For 8 crystals that contain niobium, the aim is to find one with a formation energy of -1.913 eV/atom (tolerance 0.100 eV/atom). The formation energy was obtained one candidate at a time, using PBEsol in VASP. Already known for each candidate is the mean atomic mass, as listed here:

```
candidate      structure  mean atomic mass (u)
Ta2NbVSe16          I422                 88.46
Ta3Nb2Si5           Immm                 86.91
Zr4Hf2TiNbO16       Imm2                 46.61
NbVSi2              Pmmm                 50.00
ZrNbSn2O6            R3m                 51.75
NaLiNb2O6            R3m                 31.17
Zr3Nb3C4            P3m1                 60.04
Ti2TaNbW4           P2/m                138.12
```

The choice was guided by a trend seen in earlier results for crystals that contain niobium: a higher mean atomic mass mostly comes with a higher formation energy. The first candidate is Ta3Nb2Si5, for which a formation energy of -0.152 eV/atom is obtained. As the result is above the target, Zr4Hf2TiNbO16 was chosen next for its lower mean atomic mass (46.61 u). This gives -3.350 eV/atom. The linear estimate based on the last two points gives a mean atomic mass of about 64.72 u. Among the candidates not yet calculated, Zr3Nb3C4 is closest at 60.04 u. It gives -0.575 eV/atom. From a straight line through the two most recent results, a mean atomic mass of about 53.56 u is expected to meet the target. ZrNbSn2O6, with 51.75 u, is nearest among those left and yields -2.264 eV/atom. No crystal meeting the criterion was identified in four runs. The required mean atomic mass is estimated to lie between 51.75 u and 60.04 u, judging from the results obtained and the rule followed in the search. None of the candidates not yet computed has a value in that range. The best result was recorded for ZrNbSn2O6: -2.264 eV/atom.